To find which of 8 crystals that contain magnesium has an elastic constant C13 of 77 GPa within 1 GPa, candidates are calculated one at a time with PBE in CP2K 2026.2. The following values of formation energy come from earlier calculations on the candidates.

\begin{tabular}{lr}
\hline
candidate & formation energy (eV/atom) \\
\hline
MgScS2I (I-4m2) & -1.3539 \\
MgGeN2 (R3m) & -0.2907 \\
MgSnO3 (R-3) & -1.9416 \\
MgTiO3 (R-3) & -2.8964 \\
Mg2HfGeO6 (R3) & -2.5740 \\
Mg2ZrGeO6 (R3) & -2.5033 \\
MgSnN2 (R3m) & -0.1230 \\
MgHfAs2 (I-42d) & -0.4862 \\
\hline
\end{tabular}

The choice is guided by a trend seen in earlier results for crystals that contain magnesium: those with a higher formation energy mostly show a lower elastic constant C13. Starting with MgGeN2, the elastic constant C13 comes out at 54 GPa. The value falls short of the target. Next is Mg2ZrGeO6, which has a lower formation energy (−2.5033 eV/atom), and it gives 65 GPa. That is too low, so a crystal with a lower formation energy comes next: MgTiO3, whose formation energy is −2.8964 eV/atom. It gives 77 GPa. This meets the target: MgTiO3 gives 77 GPa. In all, three runs were needed.